The question is at which biaxial strain in the (010) plane the strain normal to the plane of WMo (Cmmm) reaches −1.3 %, within 0.1 %. I answered it with PBE calculations in CP2K 2026.2. You can't pick an arbitrary value here. Runs are possible only at -1.5, -0.75, +0.75 and +1.5 %.

I started at +0.75 %, which gives −0.7 %. At this point the result is too high. The physics helps here: a crystal that is stretched in a plane usually gets thinner across it. So +1.5 % is the sensible next step, and it returns −1.3 %. That is within the tolerance, so the search stops here.